This memo tracks a search on TiN (rock salt). The thickness of a film with (110) faces is varied until the density of states near the Fermi level is 0.513 states/eV per atom within 0.008 states/eV per atom. All runs use PW91 in FLEUR MaX-R8.1. Geometry relaxation was done with a different method, PBE, before these calculations. Results can be obtained only for 4.5, 6, 7.5 and 9 Å.

First run, at 9 Å: 0.406 states/eV per atom.
Too low on the first run, which used an end setting. The remaining settings all lie on one side. Next: 6 Å. Result: 0.556 states/eV per atom.
The results at 6 Å and 9 Å bracket the target. We run at 7.5 Å. Result: 0.517 states/eV per atom.
This is within the tolerance. The search ends after three runs.

Table of all runs, in the order performed:

| thickness (Å) | DOS within 0.2 eV of the Fermi level (states/eV per atom) |
|---|---|
| 9 | 0.406 |
| 6 | 0.556 |
| 7.5 | 0.517 |